### Search over biaxial strain in the (001) plane for a target volume per atom in BaSrTi2O6 (P4/mmm)

At what biaxial strain in the (001) plane does the volume per atom of BaSrTi2O6 (P4/mmm) come to 12.238 Å³, within 0.040 Å³? To answer this, we ran calculations with CHGNet 0.3.0+D3(BJ) in the chgnet package at a sequence of settings. Only the settings -1.5, 0, +1.5 and +3 % were available for runs, and no values between them have been computed.

The search opened with a run at 0 %, which gave 12.447 Å³.

The value obtained so far was too high, and since stretching a crystal usually gives it more volume, the search moved to −1.5 %, which gave 12.223 Å³.

That is close enough to the target of 12.238 Å³, and no further runs were needed.